## Finding the biaxial strain in the (110) plane at which ZnGeP2 (I-42d) has the desired minimum direct gap

The task is to find the biaxial strain in the (110) plane that gives ZnGeP2 (I-42d) a minimum direct gap of 3.10 eV within 0.01 eV. Each run is a revM06 calculation in VASP. All geometries come from an earlier relaxation with HSE06. The set of possible settings is fixed: -1.5, -1, -0.5 and 0 %.

I started at 0 %, which gives 3.31 eV. The first result, taken at the outermost setting, exceeded the target. The search can only move one way from there, so -1 % followed, giving 3.19 eV.

A linear estimate from the last two points puts the target near -1.75 %. The closest setting that can be run is -1.5 %, and it gives 3.11 eV. With this result inside the tolerance, the search is complete after three runs.